Which of 10 crystals of space group P4/mmm had a maximum zone-centre phonon frequency without LO shift of 221.78 cm⁻¹, within 20.00 cm⁻¹? We calculated one candidate after another with LDA in SIESTA 5.4.2.

Values of mean nearest-neighbour distance for all candidates were already available from earlier calculations:

\begin{tabular}{lr}
\hline
candidate & mean nearest-neighbour distance (Å) \\
\hline
ZnAg & 2.6647 \\
Ca2ZrPbO6 & 2.2104 \\
Ba2ScTaO6 & 2.1459 \\
Ca2MgAsN & 2.3982 \\
Al2CoCu & 2.4491 \\
TaCuIr2 & 2.6562 \\
Ca2MgSbN & 2.4574 \\
Co2NiSn & 2.5686 \\
InP2BrO4 & 2.1263 \\
Ca2MgPN & 2.3753 \\
\hline
\end{tabular}

Earlier results for crystals of space group P4/mmm showed that those with a larger mean nearest-neighbour distance mostly had a lower maximum zone-centre phonon frequency without LO shift, and this guided the choice.

We started with Ca2MgAsN, which gave 570.88 cm⁻¹. The result was above the target, so ZnAg came next, at a larger mean nearest-neighbour distance of 2.6647 Å. It gave 189.70 cm⁻¹. A linear estimate from the last two results gave a mean nearest-neighbour distance of about 2.6423 Å. The closest remaining candidate was TaCuIr2 (2.6562 Å), which gave 225.79 cm⁻¹. This was the crystal being looked for, and the search ended there.